**A step-by-step search among crystals with the Heusler structure for a target density**

In this example we search among 9 crystals with the Heusler structure. The goal is a density of 7.35 g/cm³, within 0.20 g/cm³. We run SevenNet-l3i5 calculations in SevenNet 0.13.0, one candidate after another.

We already know the mean atomic mass of each candidate. They are shown in the table below.

| candidate | mean atomic mass (u) |
|---|---|
| Co2ReGe | 94.2 |
| LiGaAg2 | 73.1 |
| AlRu2W | 103.2 |
| Al2CoRu | 53.5 |
| Ni2OsSi | 83.9 |
| TaRu2Sn | 125.4 |
| TaAgRu2 | 122.7 |
| LiAg2Ge | 73.8 |
| LiIn2Ru | 84.4 |

The mean atomic mass is a good guide here. For crystals with the Heusler structure, earlier results show that a higher mean atomic mass mostly means a higher density. We choose candidates with this in mind.

1. Let us begin with Al2CoRu. Its density is 7.02 g/cm³.
2. The target is higher than this. We move to a crystal with a higher mean atomic mass. That is LiGaAg2, at 73.1 u. The result is 7.46 g/cm³.

This is the crystal we were looking for. The search stops here.